A search among crystals of space group I-4m2 for a chosen maximum zone-centre phonon frequency without LO shift

The task is to identify, from 15 crystals of space group I-4m2, a crystal whose maximum zone-centre phonon frequency without LO shift equals 707 cm⁻¹ within 10 cm⁻¹. I proceed candidate by candidate, calculating the maximum zone-centre phonon frequency without LO shift with PBEsol in GPAW 26.7.0.

I begin with the bulk modulus of the candidates, known from earlier calculations and given in the table below.

<table>
<tr><th>candidate</th><th>bulk modulus (GPa)</th></tr>
<tr><td>GaIn2SbAs2</td><td>54.9</td></tr>
<tr><td>Al2InP2N</td><td>98.2</td></tr>
<tr><td>Al3AsP2</td><td>81.8</td></tr>
<tr><td>Mg3TeSe2</td><td>43.6</td></tr>
<tr><td>AlGa2Bi3</td><td>43.1</td></tr>
<tr><td>LuCoCuP2</td><td>160.9</td></tr>
<tr><td>LuTaO4</td><td>175.0</td></tr>
<tr><td>Zn3Te2S</td><td>58.0</td></tr>
<tr><td>In2BP3</td><td>86.7</td></tr>
<tr><td>Ga2InSbAs2</td><td>59.0</td></tr>
<tr><td>Al3Sb2As</td><td>59.2</td></tr>
<tr><td>Ga2InAs3</td><td>64.1</td></tr>
<tr><td>KMnCuS2</td><td>39.6</td></tr>
<tr><td>MgHg2Te3</td><td>39.9</td></tr>
<tr><td>Al3As2P</td><td>77.0</td></tr>
</table>

Among crystals of space group I-4m2, a higher bulk modulus has mostly gone together with a higher maximum zone-centre phonon frequency without LO shift in earlier results, and I let this guide my choice.

1. The search starts with Ga2InSbAs2. Its maximum zone-centre phonon frequency without LO shift is 242 cm⁻¹.
2. Too low. The next choice is therefore LuTaO4, with a higher bulk modulus of 175.0 GPa. Its result is 703 cm⁻¹.

I stop here, since this crystal meets the target of 707 cm⁻¹.